Our question concerns Al2GaN3 (P4/nmm): for which pressure is its density equal to 5.473 g/cm³, within a tolerance of 0.020 g/cm³? We answer it by calculation, using VASP with PBEsol. In the present case, a calculation can be run at 0, 5, 10 and 20 GPa only.

At 0 GPa, the calculated value is 5.288 g/cm³. The value so far is too low. We know that pressure raises the density, so the next setting to try is 10 GPa. It gives 5.486 g/cm³. Since this value is close enough to the target of 5.473 g/cm³, the search is complete. It took two runs. Interpolation between the runs places the exact value of 5.473 g/cm³ at about 9.34 GPa.